**Which of the crystals of space group P3m1 that contain selenium has the band gap we want**

Here we have 10 crystals of space group P3m1 that contain selenium, and we want the one whose band gap is 1.15 eV, give or take 0.06 eV. The band gap of each candidate gets calculated with PW91 in GPAW 26.7.0, one after the other. One thing to keep in mind is that the structures were relaxed beforehand with a different method, PBEsol.

Here is the mean atomic mass of each candidate, which is already known:

```
candidate   mean atomic mass (u)
Ca4SbAsSe                   62.3
HgPb2Te2Se                 158.2
Mg2SeS                      39.9
Mg2HgTe2Se                  97.2
ZnHgSe2                    106.0
Mn2HgTe2Se                 107.4
Mg6Te2SeS3                  48.0
Zn2TeSe                     84.3
InCuSeS                     72.3
Cd2SeS                      84.0
```

We can lean on earlier results here. For crystals of space group P3m1 that contain selenium, a higher mean atomic mass mostly comes with a smaller band gap. The first candidate is HgPb2Te2Se, and it gives 0.66 eV. Below the target. Next is Mn2HgTe2Se, whose mean atomic mass is lower at 107.4 u, giving 0.00 eV. Here the rule of thumb fails, since Mn2HgTe2Se ends up further from the target, so something besides the mean atomic mass plays a part. With the result too low, a candidate with a lower mean atomic mass is selected, namely InCuSeS at 72.3 u. It yields 0.00 eV. This undershoots. The search turns to Mg2SeS, whose mean atomic mass is lower at 39.9 u. The result is 2.75 eV. A linear estimate from the last two results suggests a mean atomic mass of roughly 58.8 u. The nearest remaining candidate is Ca4SbAsSe, with 62.3 u, and it gives 1.18 eV. So the search is over, since this crystal is the one being looked for.